Goal: a mean nearest-neighbour distance of 2.625 Å, within 0.030 Å. Candidates: 12 crystals that contain indium. Method: PBEsol in VASP 6.6.1, one candidate per run. For every candidate, the mean atomic mass is already available:

```
candidate     structure  mean atomic mass (u)
Y3AlIn2N6          P31m                 50.62
InAgTeSe             Pc                107.32
EuIn2Si2           P4mm                 87.55
CrIn6O12            R-3                 49.10
Rb2InAgBrCl5       I4mm                 65.08
Ca3In2As4          Pnnm                 72.17
Y2Sc5InN8            Pm                 39.34
YGaInP3            C2/m                 61.06
In2CuSn          P2_1/m                102.97
GaIn4As3N8         P3m1                 54.11
Ga2InB2As5        I-4m2                 65.05
ScInCo6N2        P4/mmm                 54.14
```

Among crystals that contain indium, earlier results link mean atomic mass and mean nearest-neighbour distance. A higher mean atomic mass mostly means a larger mean nearest-neighbour distance. We pick candidates on that basis.

The first candidate is Y2Sc5InN8. Its mean nearest-neighbour distance comes out as 2.260 Å. Too low. Next is YGaInP3, whose mean atomic mass is higher (61.06 u). The result is 2.635 Å. The result meets 2.625 Å. This is the crystal we sought, found after two runs.